Question for this entry: at which biaxial strain in the (0001) plane does the density of states near the Fermi level of YOs2 (P6_3/mmc) come to 0.70 states/eV per atom (within 0.01 states/eV per atom)? I answer it with PBEsol runs in GPAW 26.7.0. I can only run the calculations at -4.5, -3, -1.5 and 0 %.

At 0 % the result is 0.92 states/eV per atom.

My starting point was already at the end of the range, and the result there was too high. That leaves only one direction to go, so the next run was -3 %, which gave 0.75 states/eV per atom.

Drawing a straight line through the last two points puts the target near -3.9 %. At -4.5 %, the nearest available, the result is 0.70 states/eV per atom.

Good enough: the result is within tolerance, and I made three runs in total.

I list every run so far below, in the order in which it was made.

```
strain (%),DOS within 0.4 eV of the Fermi level (states/eV per atom)
0,0.92
-3,0.75
-4.5,0.70
```